### Finding the strain along [1-100] under uniaxial stress that gives Zn3CdS4 (P3m1) the wanted transverse strain

Goal: find the strain along [1-100] under uniaxial stress at which Zn3CdS4 (P3m1) has a transverse strain of 0.42 %, give or take 0.07 %. Method: PBEsol in the unnamed code. For this check, the available settings are -2.4, -1.2, +1.2 and +2.4 %, so the answer has to come from one of those.

At +1.2 % the result is −0.36 %. A crystal that is stretched in one direction usually shrinks across it. Given that the value is too low, −2.4 % is the sensible next setting, and it gives 0.75 %. A straight line through the last two runs reaches the target at about −1.3 %. The nearest available setting is −1.2 %, which gives 0.37 %. This one is inside the tolerance, and the search ends with three runs.